## Searching oxygen vacancies in crystals that contain oxygen for a given defect formation energy

Among 14 oxygen vacancies in crystals that contain oxygen, one with a defect formation energy of 2.3 eV is sought, within 0.2 eV. The defect formation energy comes from r2SCAN runs in VASP, one candidate after the other.

Earlier calculations give the maximum shift of a host atom of each candidate:

| candidate | crystal structure | defect | max. shift of a host atom (Å) |
|---|---|---|---|
| Ta3NbO10 | P1 | O vacancy (site 8 of 10), cell of 27 atoms | 0.1 |
| LuScTa2O8 | C2 | O vacancy (site 1 of 4), cell of 23 atoms | 0.1 |
| MgSb2O6 | P4_2/mnm | O vacancy (site 2 of 2), cell of 35 atoms | 0.1 |
| BaPbO3 | Imma | O vacancy (4-fold site), cell of 29 atoms | 0.4 |
| BaTiO3 | Amm2 | O vacancy (next to 2 Ti), cell of 29 atoms | 0.1 |
| La2LuY3O9 | P3m1 | O vacancy (site 8 of 9), cell of 44 atoms | 0.1 |
| Zr3HfO8 | Amm2 | O vacancy (site 4 of 6), cell of 23 atoms | 0.1 |
| ZnN2O6 | Pa-3 | O vacancy, cell of 35 atoms | 0.2 |
| IrRuO4 | P-42_1m | O vacancy (next to 1 Ir and 2 Ru), cell of 23 atoms | 0.1 |
| MgSe2O5 | Pbcn | O vacancy (site 2 of 3), cell of 31 atoms | 0.2 |
| KCaCO3F | P-6m2 | O vacancy, cell of 27 atoms | 0.2 |
| Hf2SiSnO8 | Cmm2 | O vacancy (site 2 of 4), cell of 23 atoms | 0.6 |
| Li3BiO4 | P2/c | O vacancy (5-fold site), cell of 31 atoms | 0.3 |
| Li2SiO3 | Cmc2_1 | O vacancy (4-fold site), cell of 35 atoms | 0.3 |

In earlier results for oxygen vacancies in crystals that contain oxygen, maximum shift of a host atom and defect formation energy mostly move in opposite directions. A candidate with a larger maximum shift of a host atom is therefore expected to have a lower defect formation energy.

For the O vacancy in MgSe2O5, the first candidate, the defect formation energy comes out as 2.7 eV. Since the value is too high, the O vacancy in Li3BiO4 is tried next for its larger maximum shift of a host atom of 0.3 Å. It gives 2.4 eV. A match. Search finished after two runs.